# Formation energy across crystals of the NiAs type that contain antimony: finding a crystal with a set value

We are given 10 crystals of the NiAs type that contain antimony and need one with a formation energy of -0.31 eV/atom, to within 0.02 eV/atom. Candidates are calculated one by one using PBEsol in GPAW 26.7.0.

The volume per atom of each candidate is known from earlier calculations and is listed in the table below.

| candidate | volume per atom (Å³) |
|---|---|
| NiSb | 16.770 |
| PdSb | 20.112 |
| FeSb | 16.732 |
| BiSb | 31.496 |
| CoSb | 16.194 |
| MnSb | 18.632 |
| InSb | 27.466 |
| AgSb | 22.906 |
| PtSb | 20.542 |
| SbSe | 24.450 |

Since earlier results for crystals of the NiAs type that contain antimony show that a larger volume per atom mostly comes with a higher formation energy, the volume per atom serves as a guide.

The first candidate is SbSe, whose formation energy comes out as -0.03 eV/atom. To bring the value down, NiSb is calculated (volume per atom 16.770 Å³, smaller): -0.32 eV/atom. This is the crystal we were looking for, so the search ends.